Target: a lattice parameter c of 3.973 Å for Sr2TiSnO6 (P4/mmm), within 0.003 Å, set by pressure. Runs use PBEsol in VASP. Runs can be performed at 0, 2.5, 5 and 7.5 GPa and at no other setting.

At 0 GPa, the first result is 3.994 Å.

Because pressure usually shortens the lattice parameters, a value that is too high calls for a move to 2.5 GPa. That setting gives 3.974 Å. The target 3.973 Å is met within the tolerance, which ends the search after two runs.